We want the share of O replaced by N at which WO2 (rutile) has a lattice parameter a of 4.9460 Å, within 0.0030 Å. To find it, runs are made with PBE in CP2K 2026.2. A run may be requested at 0, 6.25, 12.5 and 25 %, but not at any other setting.

The search starts at 12.5 %. The result there is 4.9307 Å. The value is too low. A single run cannot tell us in which direction to move, so we try 25 % next, which gives 4.9154 Å. The last step led away from the target, so we change direction and run at 0 %. The result is 4.9731 Å. As the target lies between the results for 0 % and 12.5 %, a run at 6.25 %, between them, comes next. It gives 4.9460 Å. Since this is close enough to 4.9460 Å, the search ends at this point.